Which of these 11 crystals of three elements has a band gap of 0.82 eV, within 0.10 eV? I calculated the band gap one candidate at a time with PBE+D3 in SIESTA 5.4.2. The table lists the volume per atom of each candidate, known from previous calculations.

```
candidate  structure  volume per atom (Å³)
HgPbSe2         P3m1                33.898
CaCu2O2     I4_1/amd                13.048
Zn3Cd5Te8         Cm                32.709
GaInSb2        F-43m                32.957
NaLi3F4        Pm-3m                 9.517
Rb5PI2        P4/mmm                53.761
Na2SiO3       Cmc2_1                12.936
Sr5CdO6         Pmmm                16.418
BaSnF4        P4/nmm                17.872
ZnSnO3          Pnma                11.530
Zn2TeSe         P3m1                26.418
```

Past results on crystals of three elements point one way. A larger volume per atom usually comes with a smaller band gap, and that helps decide what to try. Candidate 1 is Na2SiO3, with a band gap of 4.00 eV. The result is above the target, so the next candidate should have a larger volume per atom. Zn3Cd5Te8 has 32.709 Å³ and comes out at 0.86 eV. That matches the target of 0.82 eV, and the search is done after two runs.